Volume per atom of Ba2NbBiO6 (P4/mmm) as a function of pressure

We seek the pressure at which Ba2NbBiO6 (P4/mmm) has a volume per atom of 14.704 Å³, to within 0.090 Å³. The volume per atom is calculated with PW91 using SIESTA. Consider only 0, 4, 8, 12 and 16 GPa, since runs at any other setting are not possible here.

A first calculation at 0 GPa gives 16.414 Å³. The value so far is too high. Since pressure lowers the volume per atom, the next setting is 8 GPa. It gives 15.420 Å³. Drawing a straight line through the last two results puts the target near 13.8 GPa. The closest setting available is 12 GPa. It gives 15.030 Å³. From the last two runs, a linear estimate gives 15.3 GPa. The run at the nearest setting, 16 GPa, yields 14.688 Å³. This meets the target of 14.704 Å³ within the tolerance. The search ends after four runs.